A search among crystals of space group R3m that contain silver for a chosen density

The task: among 10 crystals of space group R3m that contain silver, find one with a density of 9.6 g/cm³, within 0.1 g/cm³. Each candidate is calculated in turn with PET-OMat-S in UPET 0.3.1. The mean atomic mass of each candidate is already known:

```
candidate   mean atomic mass (u)
NiCuAgSn                    87.2
CoNi3Ag4                    83.3
AlCu5AgSn                   71.4
Ag4Sb4Se7S                  94.0
NaLi2AgCl4                  35.8
NiAgPI                      81.1
Cd2AgAuAs2                 113.3
GaAg3Au3Sb                 138.3
CoCu4AgSn2                  82.3
Ni3Ag4Mo                    87.9
```

Earlier results for crystals of space group R3m that contain silver show a trend. Those with a higher mean atomic mass mostly have a higher density. This guides the choice.

1. First up: Ni3Ag4Mo, with a density of 9.8 g/cm³.
2. Too high. We move to a lower mean atomic mass and pick CoNi3Ag4 (83.3 u). The result is 9.6 g/cm³.

This is within the tolerance. It is the crystal we were looking for.